Finding a crystal with a required refractive index among crystals of two elements

Our question is which of 15 crystals of two elements has a refractive index equal to 2.680, within a tolerance of 0.050. We answer it by calculating one candidate at a time, with PBEsol in Quantum ESPRESSO. It should be mentioned that the crystal structures were taken from an earlier relaxation with PBE. Earlier calculations have already given the band gap of every candidate. These values are collected in the following table.

```
candidate	structure	band gap (eV)
GaN	wurtzite	1.674
Li2S	antifluorite	3.224
TiO2	P6_222	3.323
HfO2	I4_1/amd	4.478
SiO2	rutile	5.020
La2O3	P-3m1	3.792
TiO2	I4_1/amd	2.068
NaCl	rock salt	4.849
SiC2	P3m1	1.191
SnO2	I4_1/amd	1.208
AlP	zinc blende	1.489
ScN	zinc blende	2.356
MgF2	rutile	6.702
NaF	rock salt	5.955
AlN	P6_3/mmc	3.190
```

It helps to know a trend seen in earlier results for crystals of two elements: a larger band gap usually comes with a lower refractive index. We rely on this trend when picking candidates.

Our starting candidate is MgF2, whose refractive index is found to be 1.425. The result lies below the target. We therefore turn to TiO2 (I4_1/amd), which has a smaller band gap of 2.068 eV, and obtain 2.594. The last two results define a straight line, which reaches the target at a band gap of approximately 1.727 eV. The remaining candidate nearest to this is GaN, with 1.674 eV, and it gives 2.462. Here the rule of thumb fails: the result for GaN is further from the target. The band gap is a useful guide, but not a complete one. We are below the target, so we look for a smaller band gap. The choice falls on SiC2, with 1.191 eV, which gives 2.668. This crystal meets the target within the tolerance, which concludes the search.